Which of 8 crystals of space group P-6m2 has an elastic constant C12 of 30.3 GPa, within 1.0 GPa? The elastic constant C12 is calculated with PET-OMat-S+D3(BJ) in UPET, one candidate at a time. The table lists the volume per atom of every candidate, taken from earlier calculations.

| candidate | volume per atom (Å³) |
|---|---|
| WMoTe2S2 | 20.532 |
| Ca3Se2S | 24.550 |
| GaInSe2 | 26.945 |
| WMoO4 | 11.560 |
| Ba3Se2S | 34.851 |
| In2TeSe | 32.354 |
| WMo3Se2S6 | 18.055 |
| Sr3Se2S | 29.116 |

For crystals of space group P-6m2, earlier results link a larger volume per atom to a lower elastic constant C12 in most cases. Candidates are chosen with this in mind.

For Ca3Se2S, the first candidate, the elastic constant C12 is 34.5 GPa.

The value is too high. The candidate Sr3Se2S has a larger volume per atom, 29.116 Å³, and its result is 30.0 GPa.

This matches 30.3 GPa within the tolerance. The search ends here.